Which of 8 crystals of space group P4mm has a minimum direct gap of 0.4 eV, to within 0.1 eV? We calculate the minimum direct gap for one candidate at a time, using MS2 in VASP 6.6.1. The crystal structures used here had already been relaxed with PBEsol, which is a different method.

For every candidate we already know the mean atomic mass, as shown in the following table.

| candidate | mean atomic mass (u) |
|---|---|
| Sr2ZrTiO6 | 41.03 |
| Ca2ZrTiO6 | 31.52 |
| BaHfCl2O2 | 69.79 |
| PbTiO3 | 60.61 |
| ZrTiPb2O6 | 64.95 |
| BaSrTi2O6 | 41.67 |
| Ba2ZrTiO6 | 50.97 |
| CaSc2Sn2 | 73.48 |

We can use earlier results for crystals of space group P4mm here: those with a higher mean atomic mass mostly have a smaller minimum direct gap, so this guides the choice.

We begin with Ba2ZrTiO6, which gives a minimum direct gap of 2.8 eV. The result is above the target, so the next candidate should have a higher mean atomic mass. We choose CaSc2Sn2, with 73.48 u, and get 0.4 eV. This is close enough, so this crystal is our answer after two runs.